At which biaxial strain in the (100) plane does the density of YMnBi2 (I4/mmm) reach 8.889 g/cm³, within 0.020 g/cm³? This is answered here by calculations with MACE-MPA-0 in MACE 0.3.16. For reference, the available settings are 0, +1.5, +3 and +4.5 %, and no others.

At 0 %, the first calculation yields 9.017 g/cm³.

The current value is too high. From physics, stretching a crystal usually lowers its density, so the search steps to +1.5 %. This gives 8.887 g/cm³.

The result meets the target within the tolerance, which ends the search after two runs.

For reference, interpolating the results gives about +1.48 % as the setting for exactly 8.889 g/cm³.